This section describes a search: at which share of Sb replaced by P does the density of Al5In2Sb6As (Cm) come to 3.474 g/cm³, within 0.060 g/cm³? The calculations were done with PET-MAD-S 1.6, using UPET 0.3.1. For this question the available settings are 0, 33.3, 50, 83.3 and 100 %. Intermediate values cannot be run.

Our starting point is 83.3 %, which gives 3.634 g/cm³. The result lies above the target, but a single run says nothing about the direction. A second run at 100 % gives 3.337 g/cm³. Neither 83.3 % nor 100 % gives a result within the tolerance, although the target of 3.474 g/cm³ lies between them and they are adjacent among the available settings. The closer of the two is 100 %, with 3.337 g/cm³. Drawing a straight line between their results gives an estimate of about 92 % for the target.